**Finding a crystal with a target defect formation energy among lanthanum vacancies in crystals that contain oxygen**

Here the search is over 10 lanthanum vacancies in crystals that contain oxygen for a defect formation energy of 12.58 eV, allowing 0.10 eV. The calculations are done one at a time with PBEsol in the unnamed plane-wave code. The table below lists the maximum shift of a host atom of each candidate, as known from earlier calculations.

| candidate | crystal structure | defect | max. shift of a host atom (Å) |
|---|---|---|---|
| LaGaO3 | Imma | La vacancy, cell of 29 atoms | 0.3 |
| NaLaZr2O6 | Imm2 | La vacancy, cell of 39 atoms | 0.5 |
| La3YO6 | P3m1 | La vacancy (site 1 of 3), cell of 39 atoms | 1.2 |
| LaTaSi2O8 | I-4m2 | La vacancy, cell of 47 atoms | 0.1 |
| La2LuYO6 | Pm | La vacancy (site 1 of 2), cell of 29 atoms | 0.8 |
| Ba2LaNbO6 | I4/m | La vacancy, cell of 39 atoms | 0.6 |
| La2O3 | Ia-3 | La vacancy (site 2 of 2), cell of 39 atoms | 0.5 |
| La5YO9 | Cm | La vacancy (site 1 of 5), cell of 44 atoms | 1.0 |
| LaScO3 | Pnma | La vacancy, cell of 39 atoms | 0.5 |
| LaTaO4 | C2/c | La vacancy, cell of 23 atoms | 0.3 |

For lanthanum vacancies in crystals that contain oxygen, earlier results show that those with a larger maximum shift of a host atom mostly have a lower defect formation energy. That helps decide which candidate to try next. I started with the La vacancy in LaTaO4, whose defect formation energy comes out as 14.35 eV. Since the result is too high, I moved to a crystal with a larger maximum shift of a host atom, namely the La vacancy in La5YO9 (1.0 Å), which gives 12.48 eV. So this is the one, and the search ends after two runs.